We wanted to find the biaxial strain in the (0001) plane at which the mean nearest-neighbour distance of Ti4TaC5 (R-3m) came to 2.1937 Å, within 0.0020 Å, and answered this with PET-MAD-S 1.6 calculations in UPET. Runs could be carried out only at -1.5, -0.75, 0, +0.75 and +1.5 %, so the search was restricted to these settings.

The search started with a run at +0.75 %, which gave 2.1847 Å.

The result so far was too low. Since stretching a crystal usually moves its atoms apart, the next run used +1.5 %, which gave 2.1923 Å.

With the result inside the tolerance around the target of 2.1937 Å, the search finished after two runs.